We want the pressure at which the band gap of Ba2LaRuO6 (P-1) reaches 0.945 eV, within 0.007 eV, and we find it with r2SCAN+D3(BJ)-ATM calculations in the unnamed code. The settings we can actually compute are 0, 4, 8 and 16 GPa, and that is the full list.

Our first try is at 16 GPa, and it comes out at 0.839 eV. Starting at an end of the range, we get a value that is too low. That leaves one direction to search in. 8 GPa comes next and gives 0.915 eV.

The linear estimate from the last two runs puts the target at about 4.8 GPa. So we go to 4 GPa, the nearest setting we have, which gives 0.945 eV. Close enough: the result sits within the tolerance, so the search ends here.

Let's put every run in one table, in the order we made them.

| pressure (GPa) | band gap (eV) |
|---|---|
| 16 | 0.839 |
| 8 | 0.915 |
| 4 | 0.945 |